Which of these 11 crystals that contain selenium reaches a static permittivity of 8.45? A miss of up to 0.30 is allowed. We compute the static permittivity of one candidate after another, using PBEsol in VASP 6.6.1.

Each candidate's band gap is already known from earlier work. Here they are.

```json
[
  {"candidate": "Zn3BeSe4", "structure": "P3m1", "band gap (eV)": 1.666},
  {"candidate": "K4TiSe4", "structure": "P-43m", "band gap (eV)": 2.087},
  {"candidate": "YAgSe2", "structure": "P3m1", "band gap (eV)": 1.516},
  {"candidate": "SiSe2", "structure": "P3_121", "band gap (eV)": 1.423},
  {"candidate": "KSeCN", "structure": "Pbcm", "band gap (eV)": 3.468},
  {"candidate": "CdSeO4", "structure": "Pmn2_1", "band gap (eV)": 2.043},
  {"candidate": "Zn2SeS", "structure": "P6_3mc", "band gap (eV)": 1.450},
  {"candidate": "ScBSe3", "structure": "R-3c", "band gap (eV)": 0.825},
  {"candidate": "Na2In2SeS3", "structure": "Cm", "band gap (eV)": 1.395},
  {"candidate": "MgCdSeS", "structure": "Cm", "band gap (eV)": 1.498},
  {"candidate": "TaCu3Se3S", "structure": "R3m", "band gap (eV)": 1.574}
]
```

For crystals that contain selenium, earlier results link band gap and static permittivity. Where the band gap is larger, the static permittivity is mostly lower. That steers the search.

The first candidate is Zn3BeSe4. Its static permittivity comes out at 9.40. Too high. The next candidate should have a larger band gap. We take CdSeO4 (2.043 eV), which gives 8.73. This crystal meets the target of 8.45. The search is complete.